### Target minimum direct gap in crystals of space group I4/mmm: a candidate search

For 10 crystals of space group I4/mmm, the aim is to find one with a minimum direct gap of 2.50 eV (tolerance 0.30 eV). The minimum direct gap was obtained one candidate at a time, using HSE06 in the unnamed code. The crystal structures had been relaxed beforehand with PBEsol, a different method from the one used here. For each candidate, the mean atomic mass is already available:

```
candidate   mean atomic mass (u)
Tl2Pb3O5F2                  95.7
YSc2GaN4                    38.1
K2Na3F5                     24.2
YSc2AlN4                    32.7
Pb5Te4Se                   162.5
Sc2Pb3O5F2                  69.1
K2Na3I5                     78.2
Ba8Bi4H2O                  130.2
BaO2                        56.4
NaLi4F5                     14.6
```

Previous results on crystals of space group I4/mmm were used as a guide. For these, a higher mean atomic mass has mostly been accompanied by a smaller minimum direct gap.

A first calculation for Pb5Te4Se yields 0.78 eV. The value is too low. A candidate with a lower mean atomic mass, Ba8Bi4H2O at 130.2 u, was calculated next and yields 1.02 eV. This is too low, so a crystal with a lower mean atomic mass is taken next: Tl2Pb3O5F2, with a mean atomic mass of 95.7 u. It gives 2.34 eV. This crystal meets the tolerance and is the one that was looked for.